This memo covers a search through 14 films that contain selenium for an ionisation energy of 6.14 eV, with a tolerance of 0.05 eV. I run PBE calculations in GPAW 26.7.0 on one candidate at a time. From earlier calculations I already have the band gap of every candidate. They are listed here.

```
candidate,crystal structure,film,band gap (eV)
ZnSe(110),zinc blende,10.0 Å,1.7
Ge2SnTeSe2(11-20),P3m1,4.2 Å,1.0
Cd3TeSeS(11-20),P3m1,6.6 Å,1.5
ZnCdSe2(11-20),P3m1,4.2 Å,2.4
Zn4CdSe4S(100),Imm2,8.2 Å,1.8
GeSe2(110),I-42d,15.0 Å,1.4
MgCd3Te2Se2(11-20),P3m1,11.3 Å,1.4
Zn3TeSeS(11-20),P3m1,8.2 Å,1.8
Zn4TeSeS2(010),Cm,8.1 Å,2.0
SnPbSe2(100),P4/nmm,6.5 Å,0.5
In2SeS(100),Pmn2_1,8.2 Å,1.3
ZnCd2SeS2(010),Imm2,8.3 Å,1.5
MgZnSe2(11-20),R3m,4.1 Å,2.7
MgZnSeS(11-20),P3m1,10.1 Å,2.4
```

My choice follows a trend from earlier results for films that contain selenium: a larger band gap mostly means a higher ionisation energy.

First run: Ge2SnTeSe2(11-20), giving 4.90 eV. That is too low, so the next candidate should have a larger band gap. I chose MgZnSe2(11-20), whose band gap is 2.7 eV. It gives 6.12 eV. This is the crystal I was looking for, so the search ends here.